Search over biaxial strain in the (001) plane for the density of Fe2Co2NiPt (P4mm)

For Fe2Co2NiPt (P4mm), the biaxial strain in the (001) plane giving a density of 10.954 g/cm³, within 0.005 g/cm³, was sought. The runs used SevenNet-0 in SevenNet. Runs were available for 0, +1.2, +2.4 and +3.6 %, and only for these.

A first run was made at 0 %. It gave 11.030 g/cm³. It is known that stretching a crystal usually lowers its density. With the value too high, +2.4 % was chosen next and gave 10.953 g/cm³.

The result lay within the tolerance of the target, so no further runs were made. By interpolating between the runs, the setting for exactly 10.954 g/cm³ was estimated at about +2.37 %.